The task: among 11 crystals of space group P-3m1, find one with an elastic constant C33 of 62 GPa, give or take 8 GPa. Each candidate is calculated separately with MACE-MPA-0, using MACE.

Here is the mean nearest-neighbour distance of each candidate, taken from earlier calculations.

<table>
<tr><th>candidate</th><th>mean nearest-neighbour distance (Å)</th></tr>
<tr><td>Ag2Au3Pt4Sn3</td><td>2.792</td></tr>
<tr><td>Ba2SrHf3O9</td><td>2.261</td></tr>
<tr><td>SrCd2P2</td><td>2.760</td></tr>
<tr><td>Ta3Nb3As4C2</td><td>2.474</td></tr>
<tr><td>TaVC2</td><td>2.178</td></tr>
<tr><td>Nb3CO2</td><td>2.217</td></tr>
<tr><td>CuAu3Sn4</td><td>2.766</td></tr>
<tr><td>SnSiO4</td><td>1.745</td></tr>
<tr><td>BaSr2Hf3O9</td><td>2.241</td></tr>
<tr><td>Rb4CuIrC4</td><td>2.164</td></tr>
<tr><td>MgCu2SiS4</td><td>2.214</td></tr>
</table>

For crystals of space group P-3m1, earlier results show the mean nearest-neighbour distance and the elastic constant C33 mostly moving in opposite directions, so a larger mean nearest-neighbour distance suggests a lower elastic constant C33. That guides our choice.

First up is Rb4CuIrC4, with a result of 272 GPa. Too high a result points to a larger mean nearest-neighbour distance, and SrCd2P2, at 2.760 Å, is calculated next, yielding 85 GPa. Since the result exceeds the target, the next candidate has a larger mean nearest-neighbour distance. This is Ag2Au3Pt4Sn3 (2.792 Å), which gives 64 GPa. The result is close enough, so the search can stop here with this crystal.